The formation energy of BiSbTe2S (Cm) is to be brought to -0.2730 eV/atom, within 0.0060 eV/atom, by a suitable choice of share of Te replaced by Se. The calculations use rev-vdW-DF2 in VASP 6.6.1. Calculations can be run only at the settings 0, 25, 50, 75 and 100 %, so the answer has to be taken from among these values.

Starting at 100 %, the calculation gives -0.3483 eV/atom. The search began at the edge of the available settings, where the result came out too low. This leaves one direction open, and the run with 75 % gives -0.2985 eV/atom. The last step went the right way but not far enough, so the next run is at 50 %, further on. It gives -0.2759 eV/atom. Since this falls within the tolerance, the search is complete after three runs.